**Searching crystals that contain tungsten for a wanted density**

The task: among 13 crystals that contain tungsten, find one whose density is 6.636 g/cm³, within 0.400 g/cm³. We run HISS in the unnamed code for one crystal at a time.

The mean atomic mass is already known for every candidate. Here it is:

| candidate | structure | mean atomic mass (u) |
|---|---|---|
| TiTaW2 | Heusler | 149 |
| WO2 | rutile | 72 |
| NiWS4 | P2/c | 62 |
| WP2 | Cmc2_1 | 82 |
| VW2 | I4/mmm | 140 |
| Nb5Co4W | P4/mmm | 88 |
| TaNbW2 | Heusler | 160 |
| Ti3Ru2W | P4/mmm | 88 |
| AlWS4 | Cmmm | 57 |
| Ti3Al2W | P4/mmm | 64 |
| Ti2W2SiGe | P4mm | 94 |
| AlWSe2S2 | Cmmm | 72 |
| WGe2 | I4/mmm | 110 |

Earlier results give us a rule of thumb for crystals that contain tungsten. When the mean atomic mass is higher, the density is mostly higher too. This guides which candidate we try.

1. The first candidate is VW2. Its density comes out as 15.763 g/cm³.
2. The result is too high. We move to a lower mean atomic mass and take AlWS4 (57 u). It gives 5.000 g/cm³.
3. That is too low. So next we pick a crystal with a higher mean atomic mass: WO2, at 72 u. It gives 11.103 g/cm³.
4. The linear estimate from the last two results is a mean atomic mass of about 61 u. NiWS4, at 62 u, is the nearest one left. Its result is 6.400 g/cm³.

The search is over after four runs: this crystal is the one we were looking for.